The question is simple to state: what biaxial strain in the (010) plane gives SrTiAl2O6 (Imm2) a minimum direct gap of 2.159 eV, to within 0.006 eV? Calculations with PBE in GPAW 26.7.0 provide the answer. I can only run the calculation at the following settings: -3, -2, -1 and 0 %.

I start with a run at -1 % and obtain 2.143 eV. That is too low, and a single run does not tell me which way to go, so I make a second run at -3 %. It gives 2.203 eV. Fitting a straight line through the two latest runs, I estimate -1.5 %. At -2 %, the closest setting available, the value is 2.171 eV. I have to stop here without a setting that works. The target, 2.159 eV, falls between the results for -2 % and -1 %, and these are adjacent settings. The nearer result belongs to -2 % (2.171 eV). Linear interpolation gives about -1.6 % for the target.